We calculate the Fermi velocity of 11 crystals of space group R3m that contain sulfur one by one with PBEsol in VASP until one reaches 6.0 ×10⁵ m/s within 0.2 ×10⁵ m/s.

The table below lists the known mean atomic mass of every candidate.

```
candidate  mean atomic mass (u)
CuSbS2                    62.36
NaVS2                     34.51
Sb2CS                     71.90
AuBiSeS                  129.25
GaAgTeS                   84.31
CuBiS2                    84.16
LiMoSO                    37.74
NiGeTeS                   72.75
ScNbCS                    45.48
MnFeSO                    39.71
AuSbS2                    95.71
```

The choice follows a trend from earlier results for crystals of space group R3m that contain sulfur: where the mean atomic mass is higher, the Fermi velocity is mostly higher as well.

Our first calculation, for CuSbS2, gives a Fermi velocity of 4.8 ×10⁵ m/s. This is too low, so we turn to a crystal with a higher mean atomic mass: CuBiS2, with 84.16 u, which gives 4.5 ×10⁵ m/s. The result for CuBiS2 goes against the rule of thumb and away from the target, showing that the mean atomic mass does not settle the question alone. To bring the result up, we take a crystal with a higher mean atomic mass, namely AuSbS2 at 95.71 u. Its result is 4.4 ×10⁵ m/s. The result for AuSbS2 moves away from the target, against the rule of thumb, so the mean atomic mass does not decide the matter on its own. Since the result is too low, the next candidate has a higher mean atomic mass. We choose AuBiSeS (129.25 u) and obtain 6.0 ×10⁵ m/s. This crystal meets the target of 6.0 ×10⁵ m/s, and the search stops.